Here we have 12 films that contain oxygen, and we look for one with a band gap of 3.9 eV, within 0.2 eV. The band gap is calculated for one candidate at a time with PBEsol in the unnamed code. Earlier calculations give us the mean nearest-neighbour distance of every candidate, listed here:

| candidate | crystal structure | film | mean nearest-neighbour distance (Å) |
|---|---|---|---|
| NbAlO4(010) | Pbcn | 5.6 Å | 1.799 |
| LaBiTe2O(110) | P4/nmm | 6.4 Å | 2.678 |
| TiO2(10-11) | P6_222 | 3.9 Å | 1.863 |
| Ca2CuO3(100) | Immm | 8.1 Å | 1.991 |
| InCu3O2(0001) | R-3m | 13.0 Å | 1.926 |
| TaGaO4(001) | P2/c | 9.9 Å | 1.893 |
| CaSO4(100) | Cmcm | 10.5 Å | 1.629 |
| Ta2O5(010) | Cmmm | 6.5 Å | 1.923 |
| GaCuO2(10-10) | R-3m | 5.1 Å | 1.809 |
| Mg3ZnO4(110) | – | 12 Å, Zn at the surface | 2.061 |
| RbSrCO3F(11-20) | P-6m2 | 10.5 Å | 1.839 |
| MgTiO3(0001) | R-3 | 13.9 Å | 1.890 |

Here is a helpful pattern from earlier results: among films that contain oxygen, the band gap mostly falls as the mean nearest-neighbour distance rises. So we let the mean nearest-neighbour distance guide our choice. We start with MgTiO3(0001). Its band gap comes out as 3.6 eV. That is too low, so next we try a crystal with a smaller mean nearest-neighbour distance: TiO2(10-11), whose mean nearest-neighbour distance is 1.863 Å. It gives 2.7 eV. Here the rule of thumb fails, since TiO2(10-11) gives a value further from the target. The mean nearest-neighbour distance is not all that matters, so we keep searching. To bring the value up, we go to a crystal with a smaller mean nearest-neighbour distance: CaSO4(100), at 1.629 Å. This gives 5.7 eV. Following a straight line through the two latest results, we want a mean nearest-neighbour distance near 1.769 Å. NbAlO4(010), with 1.799 Å, is the closest one left. It gives 3.9 eV. The result for NbAlO4(010) is 3.9 eV, which meets the target. We can stop here, after four runs.